Our question is at what strain along [001] under uniaxial stress the band gap of BaTiO3 (cubic perovskite) reaches 1.75 eV, allowing a tolerance of 0.01 eV. To answer it, we run calculations with PBEsol in Quantum ESPRESSO. Only 0, +1.5, +3 and +4.5 % are available as settings for the runs, and any answer must be chosen from among them.

At +4.5 %, the starting point of the search, the result is 1.64 eV.
Since the first run sat at the edge of the available settings and its value was too low, all remaining candidates lie on one side. Of these, +3 % comes next, and it gives 1.69 eV.
A linear estimate from the last two runs points to roughly +1.2 %. The nearest setting we can use is +1.5 %, which gives 1.75 eV.
The result lies within the tolerance, which means the search is finished. Reaching 1.75 eV took three runs.